Calculations with r2SCAN, run in VASP 6.6.1, are used to locate the share of Co replaced by Pd at which the maximum atomic spin moment of Co (hcp) comes to 1.82 μB, with a tolerance of 0.02 μB. Calculations are available at 0, 37.5, 50 and 75 % and at no other settings.

At 50 %, the starting point, the result is 2.19 μB. With only one value, and that one above the target, the direction of the next step is not yet known. A run at 75 % is therefore added, giving 2.30 μB. The value moved away from the target. A run at 37.5 %, on the other side, yields 2.10 μB. The last step went in the right direction but not far enough, so the next run goes further, to 0 %. It gives 1.82 μB. Since this falls within the tolerance, the search is complete.